To find a crystal with a density of 2.95 g/cm³, within 0.30 g/cm³, candidates from a set of 14 crystals that contain silicon are calculated one by one. The calculations use r2SCAN in VASP 6.6.1.

The table below lists the mean atomic mass of each candidate, which was known before the search began.

```
candidate    structure  mean atomic mass (u)
Ca3Hf3Si2C2      P-4m2                 73.59
Si3GeO8           Fmm2                 23.74
SiGe3Pb2            Cm                110.06
Ta3Si            Pm-3n                142.73
Si6Ge3Sn7           Pm                 76.09
VW3Si7Ge            Cm                 72.64
LiCu2Si        Heusler                 40.53
TiSiO4           P-6m2                 23.32
Zr2HfSiO8         C222                 43.08
Si7Ge2SnC2          Cm                 40.38
Zr2HfTiSi4          Pm                 65.14
HfV2Si6           C222                 49.88
Si3Sn3P8            Pm                 49.16
La2Zn6SiPb3      P-6m2                109.98
```

Earlier results for crystals that contain silicon show that those with a higher mean atomic mass mostly have a higher density. This guides the choice of candidates.

The search starts with LiCu2Si, whose density turns out to be 5.81 g/cm³.

The last result is too high, so a crystal with a lower mean atomic mass is next: TiSiO4, whose mean atomic mass is 23.32 u. It gives 1.89 g/cm³.

By a linear estimate from the last two results, the target corresponds to a mean atomic mass near 27.97 u. The closest remaining candidate is Si3GeO8 (23.74 u), which yields 2.15 g/cm³.

That is below the target. The next candidate therefore has a higher mean atomic mass: Si7Ge2SnC2, at 40.38 u, which gives 3.79 g/cm³.

The search ends here without a match. Judging by the results so far and by the rule that guided the search, the wanted crystal should have a mean atomic mass between 23.74 u and 40.38 u, but none of the untried candidates lies in that range. The closest result was that of Si3GeO8, at 2.15 g/cm³.